The task is to find the biaxial strain in the (111) plane that brings the mean nearest-neighbour distance of PbTe (rock salt) to 3.2028 Å within 0.0010 Å. To this end, calculations were performed with LDA in VASP. It should be noted that results can be obtained only at 0, +0.8, +1.6 and +2.4 %.

The initial run was made at 0 % and produced 3.1949 Å.

Because stretching a crystal usually moves its atoms apart, a value that is too low indicates which side of the range to pursue. The run at +0.8 % was chosen on that basis and yields 3.2026 Å.

This lies within the tolerance of the target, and the search is concluded after two runs.